Finding a crystal with a set electron affinity among films that contain aluminium

The target is an electron affinity of 2.810 eV, within 0.060 eV. The candidates are 13 films that contain aluminium. Each run uses r2SCAN in VASP 6.6.1 on one candidate. A prior relaxation with PBE provided the structures for these calculations.

For each candidate, the band gap is already known from previous calculations. The table collects these values.

```
candidate	crystal structure	film	band gap (eV)
AlGa2SbAs2(100)	I-4m2	8.4 Å	1.1
Al2CS(11-20)	R3m	5.2 Å	0.3
Al2O3(110)	C2/m	11.4 Å	3.9
AlIn2P3(10-10)	P-3m1	6.6 Å	0.3
AlInO3(100)	C2/m	12.8 Å	3.0
Al5AsP4(11-20)	R3m	7.8 Å	1.6
Al2GaB3P3N3(10-10)	P31m	14.3 Å	1.6
Al2AsP(11-20)	P3m1	11.9 Å	2.0
Al2InP3(100)	Cmc2_1	17.9 Å	2.0
ScAlO3(001)	Pnma	5.0 Å	3.7
GaAlSb2(11-20)	P3m1	4.4 Å	1.7
AlB2P3(11-20)	P3m1	6.8 Å	1.0
Al5As2P3(11-20)	R3m	7.9 Å	1.6
```

The choice of candidates is guided by earlier results. For films that contain aluminium, those with a larger band gap mostly have a smaller electron affinity.

1. Al2GaB3P3N3(10-10) is calculated first. It gives 3.388 eV.
2. The target is lower than this. A larger band gap is needed. AlInO3(100), with 3.0 eV, yields 3.959 eV.
3. For AlInO3(100), the value went the wrong way. The band gap alone does not decide the outcome. The search continues. To lower the result, the next crystal has a larger band gap: Al2O3(110), at 3.9 eV. Its calculation gives 2.807 eV.

The tolerance is met. The search ends after three runs.